Finding a crystal with a chosen longitudinal speed of sound among crystals of space group Cm

The task is to find, among 12 crystals of space group Cm, one with a longitudinal speed of sound of 4.374 km/s (within 0.100 km/s). Candidates are calculated one by one using MACE-MPA-0 in MACE. Here is the mean nearest-neighbour distance of each candidate, from earlier calculations.

```
candidate    mean nearest-neighbour distance (Å)
La4S5O                                    2.6821
Co2CuPt                                   2.5381
Al5GaAs5P                                 2.4452
YAl2GaO6                                  1.8786
TiNbMo2N4                                 2.0946
Li2GeSe3                                  2.3832
Zn2CdHgS4                                 2.4118
Pd3Rh3Bi5Sb                               2.7671
Si2Ge2SN4O                                1.7866
Lu2TaAsO8                                 1.9422
Ta2Nb4C3                                  2.1913
Co3NiCu2                                  2.4588
```

In earlier results for crystals of space group Cm, the longitudinal speed of sound was mostly lower where the mean nearest-neighbour distance was larger. This helps decide which candidate to try.

Candidate one is Si2Ge2SN4O, which gives 7.703 km/s. The result is too high. We move to Co2CuPt, whose mean nearest-neighbour distance is larger at 2.5381 Å, and get 4.922 km/s. By a linear estimate, the target needs a mean nearest-neighbour distance of about 2.6862 Å. Among the remaining crystals, La4S5O is closest at 2.6821 Å. Its result is 4.313 km/s. This crystal meets the target, and we stop.